To find the pressure that brings the lattice parameter a of ZnO (P4_2/mnm) to 5.49 Å (within 0.01 Å), a series of SevenNet-l3i5 calculations was run in SevenNet 0.13.0. Only the following settings can be checked: 0, 1.5, 3, 4.5 and 6 GPa.

At 0 GPa, the starting point, the result is 5.62 Å. At this stage the value is too high. Given that pressure usually shortens the lattice parameters, 3 GPa is the setting to try. It returns 5.55 Å. On a linear estimate the target lies at about 5.6 GPa. Running at the nearest available setting, 6 GPa, yields 5.49 Å. This lies within tolerance of the target of 5.49 Å, and the search ends after three runs.

Each run discussed so far appears in the following table, listed in the order it was made.

| pressure (GPa) | a (Å) |
|---|---|
| 0 | 5.62 |
| 3 | 5.55 |
| 6 | 5.49 |